For LuAl2BiO6 (Fm-3m), we need the pressure at which its lattice parameter a comes to 7.3082 Å within 0.0050 Å. We find it with r2SCAN runs in VASP 6.6.1. The available settings are 0, 3, 6 and 9 GPa, and runs are limited to these.

At 0 GPa, the first result is 7.4023 Å. So far the result is too high. Given that pressure usually shortens the lattice parameters, 3 GPa is the natural next step, and it gives 7.3698 Å. The linear estimate from the last two runs is about 8.7 GPa. At 9 GPa, the nearest setting available, the result is 7.3098 Å. Since this falls within the tolerance, no further run is needed.